A search over the strain along [100] under uniaxial stress for a target uniaxial stress in Cd2Ge2AsP3 (C2)

Here I looked for the strain along [100] under uniaxial stress that gives Cd2Ge2AsP3 (C2) a uniaxial stress of −1.516 GPa, allowing a deviation of 0.200 GPa. All runs used PBEsol in GPAW. Keep in mind that we can only run the calculations at -2, -1, +1 and +2 %, so the answer has to be one of those settings.

I started at −1 %, which gives −0.757 GPa. The current result is too high, and more stretching needs more tensile stress. Putting those two together, the next setting to try was −2 %. It gave −1.494 GPa. That is close enough to −1.516 GPa, so no further runs were needed.